I used PBEsol in VASP 6.6.1 to find which of 15 crystals that contain lanthanum reaches a minimum direct gap of 4.54 eV. The tolerance was 0.10 eV, and each run covered one candidate. I looked up the formation energy for each candidate in earlier calculations. The table below lists them.

```
candidate     structure  formation energy (eV/atom)
La2Ti2O7          Fd-3m                      -3.412
LaTa3Pb3O12         R3m                      -2.498
LaScAl2O6         Fm-3m                      -3.196
La2Br3Cl3           P-6                      -2.350
La2ScGaO6         Fm-3m                      -3.121
LaTiNO2      I2_12_12_1                      -2.852
NaLaCo4O8         F-43m                      -1.549
LaY2Al3O9            Cm                      -3.195
LaTeF            P4/nmm                      -2.733
LaLuTaNbO8           P2                      -3.273
LaYO2F2             R3m                      -3.928
LaAlCu2O4          C2/m                      -2.070
La2TiSnO6           R-3                      -2.898
KLa2TaO6         P2_1/c                      -3.118
LaYO3               R32                      -3.541
```

For crystals that contain lanthanum, earlier results link the two properties in opposite directions. Those with a higher formation energy mostly have a smaller minimum direct gap. I picked candidates on that basis.

I started with LaScAl2O6, which gives 1.78 eV. The result is below the target. I moved to a crystal with a lower formation energy, LaYO2F2 with -3.928 eV/atom. It comes out at 4.49 eV. So this is the crystal that meets 4.54 eV.